The aim is to find, among 15 crystals that contain manganese, one with a band gap of 1.621 eV within 0.200 eV. Candidates are calculated one after the other with HSE06 in the unnamed plane-wave code. Earlier calculations give the formation energy for every candidate, as shown in the following table.

| candidate | structure | formation energy (eV/atom) |
|---|---|---|
| CaMnF6 | Fm-3m | -3.103 |
| Mn2AlAgO4 | I-42m | -1.914 |
| MnCd2Re5Ge4 | Cmmm | 0.323 |
| MnCu2SiS4 | Pmn2_1 | -0.769 |
| Zr3Mn3Ir3Si2Ge | Imm2 | -0.362 |
| MnAlCu2 | Heusler | -0.213 |
| Mn3Cd2Re3Ge4 | Cmmm | 0.218 |
| Mn3CuO4 | Fmmm | -1.324 |
| MnCo5Ni2 | I4/mmm | -0.228 |
| MnCd4Te4Se | R3m | -0.647 |
| Mn4C3O | R-3m | -0.038 |
| SrMnTeO6 | P312 | -1.828 |
| La2MnZnO6 | R-3 | -2.661 |
| MgMnCu4Si2S8 | Pm | -0.816 |
| KLiMnCl6 | P312 | -1.414 |

Earlier results for crystals that contain manganese show that those with a higher formation energy mostly have a smaller band gap. This trend guides the choice of candidates.

We start with Mn3CuO4, which gives 0.000 eV. This lies below the target. With its lower formation energy of -1.914 eV/atom, Mn2AlAgO4 is calculated next and gives 1.427 eV. With a result inside the tolerance, this is the crystal sought, found after two runs.